I want to find which of 8 cadmium-doped crystals that contain nitrogen has a maximum gap near the Fermi level of 2.700 eV, within 0.030 eV. I calculate the maximum gap near the Fermi level for one candidate at a time with r2SCAN in the unnamed code.

Earlier calculations give the following changes in volume per atom for the candidates:

| candidate | crystal structure | defect | change in volume (%) |
|---|---|---|---|
| GaAlN2 | Cm | Cd-doped, cell of 36 atoms | 2.56 |
| MgGa2SiN4 | I-42m | Cd-doped, cell of 40 atoms | 1.94 |
| Si3N4 | P6_3/m | Cd-doped, cell of 42 atoms | 3.63 |
| Al2GaN3 | P3m1 | Cd-doped, cell of 48 atoms | 1.90 |
| ZnH4SeN2 | P2_1 | Cd-doped, cell of 32 atoms | 3.79 |
| ScAl2GaN4 | Pm | Cd-doped, cell of 32 atoms | 2.39 |
| ScAlIn2N4 | P2/m | Cd-doped, −1% biaxial strain in the (001) plane, cell of 32 atoms | 0.04 |
| YAl4N5 | C2/m | Cd-doped, cell of 60 atoms | 1.38 |

Earlier results for cadmium-doped crystals that contain nitrogen show that those with a larger change in volume per atom mostly have a larger maximum gap near the Fermi level. I use this to choose the next candidate. For Cd-doped YAl4N5, the first candidate, the result is 2.353 eV. The result is below the target, so I picked Cd-doped Al2GaN3, with a larger change in volume per atom of 1.90 %. Result: 2.703 eV. Close enough to 2.700 eV. This is the one.